To find the biaxial strain in the (001) plane that gives In4As2PN (Cm) a mean nearest-neighbour distance of 2.393 Å (within 0.001 Å), I ran a series of PBEsol calculations in VASP. Only the following settings can be run: 0, +0.8, +1.6 and +2.4 %.

Starting at 0 %, the calculation gives 2.384 Å.

So far the result is too low, and because stretching a crystal usually moves its atoms apart, the search moves to +0.8 %. That run gives 2.389 Å.

A linear estimate based on the last two runs suggests +1.44 %. The closest setting is +1.6 %, and the calculation there gives 2.393 Å.

That counts as a match for the target, and the search is finished after three runs.

The full list of runs, in the order they were carried out, is below.

```
strain (%)  mean nearest-neighbour distance (Å)
0                                         2.384
0.8                                       2.389
1.6                                       2.393
```